Which of the crystals that contain gallium has the desired minimum direct gap?

Which of 13 crystals that contain gallium has a minimum direct gap of 2.725 eV, within 0.090 eV? The minimum direct gap is calculated with r2SCAN in VASP, one candidate at a time.

Earlier calculations provide the volume per atom of each candidate, as listed below.

```
candidate    structure  volume per atom (Å³)
Y3Ga4N7           C2/m                 12.07
Ga4TeSeS2         Fmm2                 24.63
Ga2InAsP2           Cm                 22.77
Na3Sc3Ga2N6        P-6                 13.34
AlGaAg2O4        P-3m1                 11.51
YGa2N3          P2_1/m                 13.03
Ga3InAs2P2          Cm                 22.78
GaAsS4             I-4                 24.14
Al2GaSb2As        P3m1                 27.02
GaAu2BiO4        P-3m1                 14.74
Ga3AsP2           P3m1                 21.04
AlGaIn4N6           P3                 13.92
Y2GaInO6            R3                 12.84
```

For crystals that contain gallium, earlier work suggests a general tendency: where the volume per atom is larger, the minimum direct gap is mostly smaller. The search makes use of this.

For Ga3AsP2, the first crystal examined, the result is 1.691 eV. Since the value is too low, the next candidate should have a smaller volume per atom. GaAu2BiO4, with 14.74 Å³, gives 1.417 eV. The result for GaAu2BiO4 moved away from the target, against the rule of thumb, so the volume per atom is evidently not all that counts. The search continues. Since the value is too low, the next candidate should have a smaller volume per atom. AlGaAg2O4, with 11.51 Å³, gives 2.712 eV. This crystal fulfils the requirement, and no further candidates need to be examined.